To find the biaxial strain in the (110) plane at which ScZr2C3 (I4/mmm) has a mean nearest-neighbour distance of 2.301 Å (within 0.002 Å), calculations were run with LDA using VASP. Within this data set, results can only be looked up at 0, +1.5, +3 and +4.5 %.

The first run, at 0 %, gives 2.306 Å. The first run used a setting at one end of the available range, and its value came out too high. Only settings on one side of it remain, so the next run uses +3 %. It gives 2.285 Å. The results at 0 % and +3 % enclose the target. The run at +1.5 %, between them, gives 2.300 Å. That lies close enough to the target of 2.301 Å, so no further runs are needed.

Below, the runs described in this section are gathered in one table, kept in the order in which they were made.

| strain (%) | mean nearest-neighbour distance (Å) |
|---|---|
| 0 | 2.306 |
| 3 | 2.285 |
| 1.5 | 2.300 |